# The substitution energy we want: a search through bismuth-doped crystals that contain sulfur

I search 14 bismuth-doped crystals that contain sulfur for a substitution energy of 2.32 eV, within 0.20 eV. Each candidate gets its own PBE+D3(BJ) calculation in the unnamed code. The distance to the site's neighbours of each candidate is known from earlier calculations and appears in the table below.

```
candidate,crystal structure,defect,mean distance to neighbours (Å)
W2SeS3,C2/m,"Bi-doped, cell of 24 atoms",2.67
WS2,P6_3/mmc,"Bi-doped, cell of 24 atoms",2.87
NbWSeS3,P3m1,"Bi-doped, cell of 24 atoms",2.73
InSbTe2S,R3m,"Bi-doped, cell of 35 atoms",3.12
HfSeS,P3m1,"Bi-doped, +1.5% biaxial strain in the (0001) plane, cell of 27 atoms",2.96
W4Se5S3,Cm,"Bi-doped, cell of 24 atoms",2.87
WMo3Se3S5,Pm,"Bi-doped, cell of 24 atoms",2.87
Mo4Se3S5,P3m1,"Bi-doped, cell of 36 atoms",2.89
ZrSnSe2S2,P2/m,"Bi-doped, cell of 24 atoms",3.03
WSeS,P-6m2,"Bi-doped, cell of 24 atoms",2.87
NbMoS4,Cm,"Bi-doped, cell of 36 atoms",2.95
TaWSe3S,P3m1,"Bi-doped, cell of 24 atoms",2.74
Hf3TiSe3S5,P3m1,"Bi-doped, cell of 48 atoms",2.74
PtSnS4,P-3m1,"Bi-doped, +2% biaxial strain in the (0001) plane, cell of 24 atoms",2.71
```

Among bismuth-doped crystals that contain sulfur, a larger distance to the site's neighbours mostly goes with a lower substitution energy, according to earlier results. That guides which candidate I try. First comes Bi-doped W4Se5S3. Its substitution energy is 3.06 eV. The value is too high. Next is Bi-doped NbMoS4, with a larger distance to the site's neighbours of 2.95 Å, and it gives 1.80 eV. The linear estimate from the last two results points to a distance to the site's neighbours of about 2.92 Å. Bi-doped Mo4Se3S5 is nearest among those left, with 2.89 Å, and comes out at 2.44 eV. That is within the tolerance, so this is the crystal the search was for.